**Finding the biaxial strain in the plane normal to [111] that gives Cs2AgBiBr6 (Fm-3m) a chosen minimum direct gap**

We want to find the biaxial strain in the plane normal to [111] at which Cs2AgBiBr6 (Fm-3m) has a minimum direct gap of 2.21 eV, give or take 0.01 eV. The runs use PBE in the unnamed code. For this question the available settings are 0, +0.63, +1.25, +1.88 and +2.5 %. Intermediate values cannot be run.

At 0 %, the first calculation gives 2.30 eV.

Because the first run already sat at the end of the range and came out too high, every remaining setting lies on one side of it. We therefore continued with +0.63 % and obtained 2.28 eV.

A linear estimate from the last two runs puts the target near +2.83 %. We run at +2.5 %, the closest setting available, and get 2.21 eV.

That is close enough to the target of 2.21 eV, and the search stops after three runs.